Screening crystals that contain oxygen by density

The question for this part of the work was which of 12 crystals that contain oxygen reaches a density of 4.049 g/cm³, within 0.200 g/cm³. We answered it with r2SCAN calculations in VASP, one candidate after another.

The mean atomic mass of every candidate is already known and is listed in the table below.

| candidate | mean atomic mass (u) |
|---|---|
| V2O5 (C2/c) | 26.0 |
| KScZr2O6 (P4/mmm) | 36.2 |
| Rb2KTaO8 (I-42m) | 43.2 |
| Ca2Fe2BrClO4 (Cm) | 37.1 |
| NaLaCo4O8 (F-43m) | 37.5 |
| Ta2O5 (Pmmn) | 63.1 |
| HfWO5 (C2) | 63.2 |
| NbCuO3 (R-3c) | 40.9 |
| TiTaPb2O6 (P4/mmm) | 73.9 |
| BaTiB2O6 (R-3) | 30.3 |
| BaTiO3 (P3m1) | 46.6 |
| PtO (P4_2/mmc) | 105.5 |

Within crystals that contain oxygen, earlier results show the mean atomic mass and the density rising together for the most part, with a higher mean atomic mass mostly meaning a higher density, and this informed the order of the search. A first calculation, for KScZr2O6, yielded a density of 4.453 g/cm³. That was higher than wanted, so the search continued with BaTiB2O6, which has a lower mean atomic mass at 30.3 u. Its result was 4.148 g/cm³. That matches the target of 4.049 g/cm³, and the search was complete.